This part of the data set asks at which biaxial strain in the (010) plane the strain normal to the plane of WMoSi4 (P2) reaches 1.071 %, within 0.200 %. The answer comes from calculations with SevenNet-0 in SevenNet. Calculations exist at -1.6, -0.8, +0.8 and +1.6 %. Settings in between were not run.

The search starts at +0.8 %, where the result is −1.000 %.
Because a crystal that is stretched in a plane usually gets thinner across it, a value that is too low tells us which side to search next. The next setting is −1.6 %, with a result of 2.277 %.
Following a straight line through the two most recent runs, the target would be met at roughly −0.72 %. At −0.8 %, the nearest setting, the result is 1.105 %.
This meets the target of 1.071 % within the tolerance. The search took three runs in total.